You want to know which of 10 crystals that contain manganese comes to a mean nearest-neighbour distance of 2.84 Å, give or take 0.03 Å. I work through them one at a time with PBEsol in VASP 6.6.1.

Each candidate's mean atomic mass, already known beforehand, is in the table below.

```
candidate,structure,mean atomic mass (u)
TiMnB2O6,R-3,22.0
MnNi,CsCl type,56.8
Mn2Al4CoCu,Pmmm,42.5
MnHgTe2,Cm,127.7
MnHgS2,R3m,79.9
MnCo4Ni3,P-4m2,58.3
Zr3Mn8Si,P3m1,61.8
MnAu3,Cu3Au type,161.5
SrMnSi,P4/nmm,56.9
Mn4AlGaB4,Cmmm,36.0
```

The choice follows a trend from earlier results for crystals that contain manganese: a higher mean atomic mass mostly comes with a larger mean nearest-neighbour distance. For SrMnSi, the first candidate, the mean nearest-neighbour distance comes out at 2.62 Å. The result falls short, so a crystal with a higher mean atomic mass comes next. For MnHgS2 (79.9 u) I get 2.42 Å. Against the rule of thumb, MnHgS2 takes me further from the target. Clearly more than the mean atomic mass matters. Since the result lies below the target, I pick MnHgTe2, whose mean atomic mass is higher at 127.7 u. It gives 2.70 Å. A linear estimate places the target at a mean atomic mass near 151.6 u. Among the remaining crystals, MnAu3 with 161.5 u is closest. It gives 2.86 Å. That is within the tolerance, so this is the crystal the search was for.